For NbP (I4_1md), the biaxial strain in the (001) plane is sought at which the mean nearest-neighbour distance comes to 2.5477 Å, with a tolerance of 0.0006 Å. Each run uses PET-OMat-S as implemented in UPET. The available runs are restricted to the settings -1, -0.5, 0, +0.5 and +1 %.

A first calculation at −1 % gives 2.5422 Å. The last value was too low. Because stretching a crystal usually moves its atoms apart, the search continued at 0 %, where the value is 2.5476 Å. The value is within the tolerance of the target, so the search stops here, after two runs in total.